## A search over the biaxial strain in the (001) plane for a desired strain normal to the plane in Zr2HfTi3N6 (Cm)

At which biaxial strain in the (001) plane does the strain normal to the plane of Zr2HfTi3N6 (Cm) come to 1.86 %, within a tolerance of 0.20 %? Calculations with PBEsol, carried out in VASP, are used to answer this. Runs were possible at -3, -1.5, +1.5 and +3 % only, and the discussion below is confined to these settings.

A first run is made at −1.5 %, yielding 0.87 %. At −3 %, the calculation gives 1.80 %. This setting was selected because the preceding value was too low and because a crystal that is stretched in a plane usually gets thinner across it. This lies within the tolerance, and the search therefore ends after two runs.